### The share of Se replaced by S at which NbPtTe2Se2 (single layer) reaches a given mean nearest-neighbour distance

We look for the share of Se replaced by S that brings the mean nearest-neighbour distance of NbPtTe2Se2 (single layer) to 2.591 Å. A deviation of 0.005 Å is allowed. The method is LDA, in SIESTA. Runs are possible only at 0, 25, 50, 75 and 100 %.

First run: 75 %. Result: 2.519 Å.

This is below the target. With only one run, the direction is unclear. So we also run at 25 %. The result is 2.562 Å.

Right direction, not far enough. We continue to 0 % and get 2.594 Å.

That is close enough. The search took three runs.

Interpolation between the runs puts exactly 2.591 Å at about 2.3 %.

All runs described above are listed here in order.

```
share replaced (%)	mean nearest-neighbour distance (Å)
75	2.519
25	2.562
0	2.594
```